Among 11 crystals that contain scandium, one with a formation energy of -1.77 eV/atom, within 0.10 eV/atom, is sought. The formation energy is calculated for one candidate after another with r2SCAN in VASP.

The table below lists the mean nearest-neighbour distance of the candidates as known from earlier calculations.

```
candidate	mean nearest-neighbour distance (Å)
ScAl4Ga3N8 (Cm)	1.9101
ScInAg2S4 (P2/m)	2.4121
Y2ScAlN4 (Cm)	2.1454
ScCu2 (I4/mmm)	2.6571
ScNiBi (half-Heusler)	2.6917
BaScNbPbO6 (R3)	2.1432
Y2Sc4Al3InN10 (C2/m)	2.1594
ScCuF4 (R-3m)	2.1277
Sc2FeRuO6 (R3)	2.0150
YScAlN3 (Cm)	2.1908
MgSc2C2 (P-6m2)	2.1962
```

The choice is guided by earlier results for crystals that contain scandium, in which those with a larger mean nearest-neighbour distance mostly have a higher formation energy. The first candidate is BaScNbPbO6, for which a formation energy of -3.01 eV/atom is obtained. As the value is too low, ScInAg2S4 is calculated next, its mean nearest-neighbour distance being larger at 2.4121 Å. The result is -0.96 eV/atom. This is too high, so a crystal with a smaller mean nearest-neighbour distance is taken next: MgSc2C2, with 2.1962 Å. It gives -0.02 eV/atom. Against the rule of thumb, the result for MgSc2C2 lies further from the target, so other factors besides the mean nearest-neighbour distance must play a role. The search continues. Since the target has been exceeded, Y2ScAlN4 is chosen for its smaller mean nearest-neighbour distance of 2.1454 Å, and it gives -1.74 eV/atom. With this result, the search is concluded. This crystal meets the target.